### Adjusting the strain along [0001] under uniaxial stress to set the maximum zone-centre phonon frequency without LO shift of InAlSb2 (R3m)

Calculations with PBE in GPAW were made to find at which strain along [0001] under uniaxial stress the maximum zone-centre phonon frequency without LO shift of InAlSb2 (R3m) would come to 306.55 cm⁻¹, with a tolerance of 0.50 cm⁻¹. Only the settings -3, -2, -1 and 0 % were open to calculation.

At −2 %, the first calculation yielded 303.83 cm⁻¹.
The value was too low. Since one run alone did not indicate the direction, a second one followed at 0 %, giving 296.86 cm⁻¹.
A straight line through the two most recent runs met the target at roughly −2.8 %. Since −3 % was the nearest available setting, it was taken next. It gave 306.87 cm⁻¹.
With this value inside the tolerance, the search was complete after three runs.